Target: a minimum direct gap of 1.1 eV ± 0.1 eV. Candidates: 9 crystals of space group I-42m that contain selenium. Method: LDA, GPAW 26.7.0, one candidate per run. Before these calculations, all structures were relaxed with r2SCAN. The candidates with their known mean atomic mass are as follows.

```json
[
  {"candidate": "CaCu2GeSe4", "mean atomic mass (u)": 69.5},
  {"candidate": "Li2MgGeSe4", "mean atomic mass (u)": 53.3},
  {"candidate": "MgGa2Se4", "mean atomic mass (u)": 68.5},
  {"candidate": "TiZnCu2Se4", "mean atomic mass (u)": 69.5},
  {"candidate": "HfZnCu2Se4", "mean atomic mass (u)": 85.9},
  {"candidate": "Mg2GaCuSe4", "mean atomic mass (u)": 62.2},
  {"candidate": "MgAl2Se4", "mean atomic mass (u)": 56.3},
  {"candidate": "ZrZnCu2Se4", "mean atomic mass (u)": 74.9},
  {"candidate": "MgIn2Se4", "mean atomic mass (u)": 81.4}
]
```

Among crystals of space group I-42m that contain selenium, earlier calculations indicate that a higher mean atomic mass usually goes with a smaller minimum direct gap, and the search is guided accordingly.

Candidate 1: ZrZnCu2Se4. Result: 0.7 eV.

Below target. Next: MgGa2Se4, lower mean atomic mass (68.5 u). Result: 1.1 eV.

The crystal sought has thus been found, and the search is complete.